**Search over strain along [001] under uniaxial stress for a target uniaxial stress in Hf3TiNb2N6 (C2/m)**

Sought here is the strain along [001] under uniaxial stress that gives Hf3TiNb2N6 (C2/m) a uniaxial stress of -3.83 GPa within 0.90 GPa. The values come from PET-OMat-S in UPET 0.3.1. Runs are possible only at -3, -1.5, +1.5 and +3 %.

First run: +1.5 %, giving 4.25 GPa. The value so far is too high. Since more stretching needs more tensile stress, the next run moves to -3 %, which gives -9.22 GPa. Drawing a straight line through the last two points puts the target near -1.2 %, so -1.5 % comes next and gives -4.24 GPa. This falls within the tolerance, so the search for -3.83 GPa ends with three runs.